The aim of this search is to find the pressure at which the Young's modulus of ScS (rock salt) reaches 165.44 GPa, within 1.00 GPa. Each setting is checked by a calculation with PET-OMAD-S in UPET. Runs are possible only at the following settings: 0, 2.5, 5 and 7.5 GPa.

A first calculation at 0 GPa yields 147.67 GPa. With the starting setting at the edge of what is available and its result below the target, the search can only proceed in one direction. It moves to 5 GPa, where the calculation returns 165.98 GPa. This meets the target within the allowed tolerance, and the search ends with two runs in total. An interpolation between the calculated points places the exact value of 165.44 GPa at about 4.85 GPa.